At which biaxial strain in the (0001) plane does the volume per atom of Sn2TeSe2S (P3m1) reach 26.2 Å³, within 0.1 Å³? We answer this with PBE+D3(BJ) calculations in VASP. Runs can be performed at -1, 0, +1 and +2 %, but not at any intermediate setting.

The first calculation, at 0 %, yields 25.7 Å³. So far the value is too low. We know that stretching a crystal usually gives it more volume, so the search continues with +1 % and obtains 25.9 Å³. By a linear estimate the target lies near +2.5 %. The nearest setting we can use is +2 %, which gives 26.1 Å³. This lies within the tolerance, which completes the search.